# Target ionisation energy: a search through films that contain mercury

Target: an ionisation energy of 4.9 eV, within 0.1 eV. Candidates: 14 films that contain mercury. Each is calculated in turn with PBEsol in VASP 6.6.1. The following table gives the mean nearest-neighbour distance of the candidates. These values come from earlier calculations.

```
candidate        crystal structure                     film  mean nearest-neighbour distance (Å)
Hg5Se2S3(110)                    –  10 Å, Se at the surface                               2.5259
CdHgTeS(11-20)                P3m1                    4.4 Å                               2.5237
Zn2HgTe2Se(100)               Imm2                    4.3 Å                               2.5091
Na4HgP2(11-20)                R-3m                    7.5 Å                               2.6231
Zn3Hg2Te5(100)               I-4m2                    6.6 Å                               2.6543
ZnHg2Te2S(010)                Imm2                    6.6 Å                               2.5752
Hg5Se4S(11-20)                 R3m                    6.5 Å                               2.5757
ZnCd2Hg2S5(100)               Imm2                    6.1 Å                               2.4313
Mg4HgTe5(100)                  I-4                   15.3 Å                               2.7319
CdHgS2(11-20)                 P3m1                    8.3 Å                               2.4782
Hg5TeSe2S2(100)               Imm2                    8.7 Å                               2.5674
CdHg4S5(100)                  Imm2                    4.2 Å                               2.4570
MgHgTeSe(11-20)               P3m1                    4.4 Å                               2.5875
RbHgSe(001)                      –   7 Å, Rb at the surface                               2.9406
```

Guide for the search: earlier results for films that contain mercury. In these, the ionisation energy is mostly lower where the mean nearest-neighbour distance is larger.

The search starts with CdHg4S5(100). The calculated ionisation energy is 5.6 eV.

The last result is too high. A crystal with a larger mean nearest-neighbour distance is next. This is ZnHg2Te2S(010), with a mean nearest-neighbour distance of 2.5752 Å. It gives 4.9 eV.

This crystal matches the target of 4.9 eV. The search is complete after two runs.